Adjusting biaxial strain in the (001) plane to reach a chosen minimum direct gap for Zr3HfO8 (P1)

The question is at what biaxial strain in the (001) plane the minimum direct gap of Zr3HfO8 (P1) reaches 4.509 eV, to within 0.004 eV. It is answered by calculations with r2SCAN+rVV10 in VASP 6.6.1. The geometries used here come from an earlier relaxation with r2SCAN. The set-up allows -0.75, 0, +0.75 and +1.5 % only, so any answer has to come from one of these.

We begin at 0 %, which gives 4.582 eV. As the value is too high and a single run gives no direction, the next run is at +0.75 %. It comes out at 4.557 eV. That step helped but fell short, and the next run goes on to +1.5 %. Result: 4.508 eV. This meets the target of 4.509 eV to within the tolerance, and the search ends. For the record, interpolation gives about +1.485 % as the setting for exactly 4.509 eV.